Among 8 crystals that contain antimony, I looked for one with a shear modulus of 33.28 GPa to within 0.70 GPa. The calculations were done with PET-OMat-S+D3(BJ) in UPET 0.3.1, one candidate at a time. Here is the volume per atom of each candidate, as known from earlier calculations:

```
candidate             volume per atom (Å³)
AlGaIn4Sb6 (Cm)                       32.9
Sb2Te3 (R-3m)                         31.9
Bi4Sb2Te3Se4S2 (P-1)                  28.8
BiSb3Se6 (R3m)                        26.9
Y3Al3InSbN8 (Pm)                      13.9
AlGaInSb3 (Cm)                        30.9
AlGa2Sb2As (Imm2)                     26.8
Sb4Te3Se3 (Pm)                        29.3
```

The choice was guided by earlier results for crystals that contain antimony, where those with a larger volume per atom mostly had a lower shear modulus.

Starting with AlGaIn4Sb6, the result was 20.22 GPa.

That is too low, so the next candidate has a smaller volume per atom: AlGa2Sb2As, with 26.8 Å³. It gave 31.99 GPa.

The value is too low, so the next choice was Y3Al3InSbN8, whose volume per atom is smaller at 13.9 Å³. It came out at 50.14 GPa.

After three runs, the search has come up empty. Going by the results so far and the rule we used to steer it, the crystal we want should have a volume per atom between 13.9 Å³ and 26.8 Å³, but none of the remaining candidates falls in that range. The closest we got was AlGa2Sb2As, at 31.99 GPa.